This search sought the thickness of a film with (10-10) faces giving AlP (wurtzite) a minimum direct gap of 2.60 eV, within 0.01 eV. All runs used r2SCAN with GPAW. Runs were possible only at 6.7, 10, 13.4 and 16.7 Å.

Run 1 was made at 16.7 Å and gave 2.31 eV. Since the opening run sat at the edge of the available settings and came out too low, only one direction was left to search. 10 Å followed and returned 2.35 eV. Since the last step had not gone far enough, the search continued to 6.7 Å, which gave 2.60 eV. As this lay within the tolerance, the search stopped here, having used three runs.